The search covers 15 crystals that contain sulfur for a minimum direct gap of 1.481 eV ± 0.060 eV. Each candidate is calculated separately with WC in GPAW 26.7.0. Geometries come from an earlier relaxation with PBE.

Mean atomic mass is already known for each candidate:

```
candidate    structure  mean atomic mass (u)
Mg2Zn3Hg3S8       P3m1                  68.9
SnS2             Fd-3m                  60.9
HfSiGeS6            P2                  52.4
Zn2SeS            P3m1                  60.4
Zn2SeS           P-4m2                  60.4
As2TeS2         I4_1md                  68.3
LiAgGeS3          P2_1                  47.3
Ba2Ti2SO5         Pmm2                  48.2
Cd6Te5S             Cm                 112.0
Sc2GeTe3S         Imm2                  82.5
Pb2SeS          P4/mmm                 131.4
MgCd5Se3S3        P3m1                  76.6
Ga2TeS2         I4_1md                  66.2
B2TeS2          I4_1md                  42.7
Zn5CdSeS5         P3m1                  56.5
```

The choice is guided by earlier results for crystals that contain sulfur: where the mean atomic mass is higher, the minimum direct gap is mostly smaller.

The first candidate is Pb2SeS, with a minimum direct gap of 0.212 eV.

The result is below target. Next is MgCd5Se3S3, with a lower mean atomic mass of 76.6 u, giving 0.662 eV.

To raise the value, B2TeS2 (mean atomic mass 42.7 u, so lower) is tried: 1.944 eV.

From a straight line through the last two points, the target lies at a mean atomic mass of roughly 54.9 u. Zn5CdSeS5, with 56.5 u, comes closest and gives 1.048 eV.

Estimating linearly, the target corresponds to a mean atomic mass of about 49.8 u. Ba2Ti2SO5, at 48.2 u, is run next and gives 1.731 eV.

A straight line through the last two results puts the target at a mean atomic mass of about 51.2 u. Closest among those left is HfSiGeS6 (52.4 u), which gives 1.450 eV.

The result lies within the tolerance, so the search stops at this crystal.